For YScInN3 (P3m1), the shear strain between [11-20] and [1-100] was sought at which the minimum direct gap equals 2.01 eV to within 0.01 eV, using VASP 6.6.1 with PBE. Only the settings 0, +1.5, +3 and +4.5 % can be used for the runs.

The first run, at 0 %, gave 2.04 eV. The first run was made at the extreme end of the available settings, and its result was too high. Only settings on one side therefore remain, and +1.5 % was taken next. It gave 2.01 eV. This is within the tolerance of the target, and the search was ended after two runs.